Finding the biaxial strain in the (001) plane that gives Al4Bi2O9 (Pbam) a chosen mean nearest-neighbour distance

The task is to find the biaxial strain in the (001) plane at which Al4Bi2O9 (Pbam) has a mean nearest-neighbour distance of 1.861 Å, within 0.001 Å. The calculations are carried out with PBEsol in VASP 6.6.1. The runs are restricted to -2, -1, 0, +1 and +2 %, and no other settings can be used.

Starting at -1 %, we obtain 1.855 Å.
Our value is too low. It is known that stretching a crystal usually moves its atoms apart, so the search continues with +1 %. This gives 1.861 Å.
This is within the tolerance, so the search stops here.